# Selecting from crystals of space group Pm by their mean nearest-neighbour distances

The search concerns 10 crystals of space group Pm, and the goal is a mean nearest-neighbour distance of 2.215 Å, within 0.020 Å. With r2SCAN in VASP, the candidates are calculated one at a time. Each candidate's mean atomic mass is known beforehand and appears in the table below.

```
candidate    mean atomic mass (u)
SiGe5SnC5                   47.50
Co2Cu3IrWMo                 97.56
Bi5Sb3Se12                 117.89
CoNi2PtGe4                  82.74
GaInAsP                     72.61
AlGa2In3P6                  58.06
Al2SbP                      51.67
In3BN4                      51.41
TaNbW2C2N2                  86.70
Co6Pd2Si7Ge                 52.23
```

For crystals of space group Pm, earlier results link a higher mean atomic mass to a larger mean nearest-neighbour distance in most cases. The choice of the next candidate follows this rule.

We begin with In3BN4, which gives 1.864 Å.

Being too low, the value points to a higher mean atomic mass. Accordingly, TaNbW2C2N2 (86.70 u) is calculated next, giving 2.209 Å.

Since this falls within the tolerance, the search is complete and this crystal is the answer.